At which biaxial strain in the (100) plane the volume per atom of TaNbN2 (Imm2) reaches 10.70 Å³, within 0.02 Å³, is determined below by a series of PW91 calculations in SIESTA. The available runs are restricted to the settings -3, -2, -1 and 0 %.

A first calculation at 0 % gives 11.00 Å³.

It is known that stretching a crystal usually gives it more volume. With the present value too high, the appropriate next setting is -2 %, and it gives 10.69 Å³.

The result agrees with the target of 10.70 Å³ within the tolerance, so no further run is needed.